### What biaxial strain in the (0001) plane gives ZnO (wurtzite) the volume per atom we want?

We want the biaxial strain in the (0001) plane at which ZnO (wurtzite) has a volume per atom of 12.02 Å³, to within 0.02 Å³, and we find it with AM05 calculations in VASP. Runs are possible at -1, 0, +1 and +2 %, and at no other settings.

We start at +2 % and get 12.14 Å³.

The value so far is too high. Since stretching a crystal usually gives it more volume, the next setting to try is +1 %, which gives 12.02 Å³.

That is within the tolerance, so the search ends here after two runs.